## Which biaxial strain in the (001) plane puts the maximum zone-centre phonon frequency without LO shift of Pt3Rh (Cu3Au type) where I want it

Target for Pt3Rh (Cu3Au type): a maximum zone-centre phonon frequency without LO shift of 193.65 cm⁻¹, within 0.30 cm⁻¹. I change the biaxial strain in the (001) plane and calculate each setting with PET-OMat-S in UPET 0.3.1. The settings open to me are -1.2, 0, +1.2 and +2.4 %, and nothing else.

Run 1 at 0 %: 194.38 cm⁻¹. Above target. One run is not enough to choose a direction, so next is +1.2 %, giving 193.62 cm⁻¹.

Good enough: the result is within tolerance, and I made two runs in total. I estimate by interpolation that exactly 193.65 cm⁻¹ lies at about +1.15 %.